Choosing the pressure that gives MgZn2O3 (P6_3mc) its target density

We seek the pressure at which MgZn2O3 (P6_3mc) has a density of 4.894 g/cm³ (tolerance 0.020 g/cm³). The density is calculated with r2SCAN, using GPAW. We may carry out runs at 0, 3, 6 and 12 GPa and at no intermediate or additional settings.

At 0 GPa the result is 4.764 g/cm³. So far the result is too low, and pressure raises the density. This points to 6 GPa, where we obtain 4.952 g/cm³. A straight line through the last two runs reaches the target at about 4.1 GPa. The nearest available setting is 3 GPa, which gives 4.861 g/cm³. The target of 4.894 g/cm³ falls between the results for 3 GPa and 6 GPa, which are adjacent settings, yet neither result is within the tolerance. We therefore report the closest, 3 GPa, at 4.861 g/cm³. Linear interpolation between the two places the target at roughly 4.1 GPa.